## Status of the search among elemental crystals for a wanted minimum direct gap

I have 9 elemental crystals to choose from, and I want one with a minimum direct gap of 4.95 eV within 0.20 eV. I compute the minimum direct gap for one candidate at a time, with PBE in the unnamed code. Here are the known values of the volume per atom for the candidates, taken from earlier calculations.

```
candidate	structure	volume per atom (Å³)
C	Cmcm	6.2
C	P6_3/mmc	5.7
Te	P3_121	35.1
Si	diamond	20.5
Si	Cmcm	22.0
Te	P3_221	35.1
C	diamond	5.7
Si	C2/m	21.3
Si	P6_3/mmc	20.4
```

Earlier results for elemental crystals show that those with a larger volume per atom mostly have a smaller minimum direct gap, and I used this to guide my choice.

The first candidate is C (Cmcm), with a minimum direct gap of 3.61 eV. The value is too low. So the next pick is C (P6_3/mmc), whose volume per atom is smaller, at 5.7 Å³. It gives 4.97 eV. I therefore ended the search here, since this is the crystal I set out to find.